For BiSb3Te3Se3 (R3m), a lattice parameter c of 57.807 Å is wanted, within 0.200 Å. The pressure that gives it is found from r2SCAN+D3(BJ) calculations in VASP. Calculations can be carried out at 0, 1.5, 3, 4.5 and 6 GPa, and at no other settings.

The first run is made at 0 GPa. It gives 60.135 Å. 3 GPa is chosen next. The reason is that the current value is too high and pressure usually shortens the lattice parameters. The run at 3 GPa gives 57.697 Å. This lies within the tolerance of the target. The search is finished after two runs.